**Selecting one of the crystals that contain selenium by its mean nearest-neighbour distance**

In this exercise, the mean nearest-neighbour distance of 15 crystals that contain selenium is calculated candidate by candidate with PBE+D3(BJ) in CP2K, until one is found at 2.467 Å within 0.020 Å.

For all candidates, the mean atomic mass is known in advance. The values are as follows.

| candidate | structure | mean atomic mass (u) |
|---|---|---|
| GaInTeSe | P-6m2 | 97.8 |
| ZnCd2SeS2 | P3m1 | 72.2 |
| Zn3TeSe2 | P-3m1 | 80.3 |
| Cd3Te2Se | P31m | 111.9 |
| ZnHgTeSe | P3m1 | 118.1 |
| Se2S | C2 | 63.3 |
| Mg2SnSe3 | Immm | 67.4 |
| AgAuSe | Fddd | 127.9 |
| Hg3Te2Se | P3m1 | 156.0 |
| Ga2SeS | P-3m1 | 62.6 |
| Hg4Se3S | P-43m | 133.9 |
| GeSe2 | C2/c | 76.9 |
| SiSe2 | Ibam | 62.0 |
| Sn3SeS5 | P3m1 | 66.2 |
| Bi4Sb4TeSe5S6 | Pm | 101.9 |

The choice is guided by a tendency seen in earlier results for crystals that contain selenium: a higher mean atomic mass mostly goes with a larger mean nearest-neighbour distance.

The search starts at Ga2SeS, whose calculated mean nearest-neighbour distance is 2.417 Å.

This is too low, so a crystal with a higher mean atomic mass is taken next: ZnCd2SeS2, with a mean atomic mass of 72.2 u. It gives 2.461 Å.

The result matches the target of 2.467 Å within the tolerance, so this is the crystal we were looking for.